# Sc4GeTe7 (P-3m1): finding the biaxial strain in the (0001) plane that gives a chosen in-plane stress

The aim here is to find the biaxial strain in the (0001) plane that gives Sc4GeTe7 (P-3m1) an in-plane stress of −1.4 GPa, within 0.1 GPa. I ran the calculations with vdW-DF-cx in SIESTA 5.4.2. The available settings are -1.6, -0.8, +0.8 and +1.6 %. No runs are possible between or beyond these values.

My first run was at −0.8 %. It gave −0.6 GPa.

The value so far is too high. Since more stretching needs more tensile stress, I moved to −1.6 %, which gave −1.5 GPa.

Since this lies within the tolerance, no further runs were needed. The search took two runs in total.

Exactly −1.4 GPa would be reached at about −1.511 %, by interpolation between the runs.